# Setting the product of resistivity and mean free path of AlRu (CsCl type) through the choice of pressure

For AlRu (CsCl type), the pressure giving a product of resistivity and mean free path of 5.54 ×10⁻¹⁶ Ω m² within 0.01 ×10⁻¹⁶ Ω m² is located with PBE calculations in Quantum ESPRESSO. The accessible settings are limited to 0, 2.5, 5 and 7.5 GPa.

We start at 0 GPa, which gives 5.63 ×10⁻¹⁶ Ω m². The first run used an extreme setting and gave a value above the target, so only settings on one side remain. The next is 2.5 GPa, which gives 5.59 ×10⁻¹⁶ Ω m². A straight line through the last two runs reaches the target at about 5.6 GPa. The nearest available setting, 5 GPa, gives 5.54 ×10⁻¹⁶ Ω m². The result matches the target of 5.54 ×10⁻¹⁶ Ω m² within tolerance, and no further runs are needed.